The task is to find the pressure at which Rb2Te (P6_3/mmc) has a volume per atom of 32.23 Å³, within 0.40 Å³. I use LDA calculations in GPAW for it. I can run the calculations at 0, 1.5, 3, 4.5 and 6 GPa and at no other settings.

My first run is at 0 GPa. It gives 38.12 Å³.

The value so far is too high. Since pressure lowers the volume per atom, I move to 3 GPa, which gives 33.63 Å³.

Drawing a straight line through the last two results, I expect the target near 3.9 GPa. I run the nearest available setting, 4.5 GPa, and get 32.19 Å³.

That is within the tolerance, and the search stops here.

The table below lists all the runs I describe above, in the order I ran them.

\begin{tabular}{lr}
\hline
pressure (GPa) & volume per atom (Å³) \\
\hline
0 & 38.12 \\
3 & 33.63 \\
4.5 & 32.19 \\
\hline
\end{tabular}